## Crystals of space group Cm: looking for a chosen shear modulus

We look for a crystal with a shear modulus of 51.0 GPa, give or take 2.0 GPa, among 9 crystals of space group Cm. The shear modulus is computed for one candidate after another, with PET-MAD-S 1.6 in UPET 0.3.1.

The table below lists the mean nearest-neighbour distance for each candidate, taken from earlier calculations.

| candidate | mean nearest-neighbour distance (Å) |
|---|---|
| Mg2Zn3Te4S | 2.56 |
| Mg2Cd3Te4S | 2.70 |
| Si10SnC | 2.23 |
| Cu2HgSiSe3S | 2.30 |
| GaIn4Sb3P2 | 2.59 |
| Al5Sb2As3 | 2.51 |
| Mg2Hg3Te4S | 2.71 |
| Al3GaPN3 | 1.96 |
| Si3Ge3PbC | 2.16 |

Among crystals of space group Cm, a larger mean nearest-neighbour distance has mostly gone with a lower shear modulus in earlier results. We use that to guide the choice.

First up is Al3GaPN3, with a shear modulus of 88.8 GPa. The result is too high, so the next mean nearest-neighbour distance should be larger. Cu2HgSiSe3S has 2.30 Å. It gives 25.5 GPa. A straight line through the last two results puts the target at a mean nearest-neighbour distance of about 2.16 Å. Of the candidates left, Si3Ge3PbC comes nearest (2.16 Å), and it gives 51.7 GPa. So this is the one, and no further candidates need checking.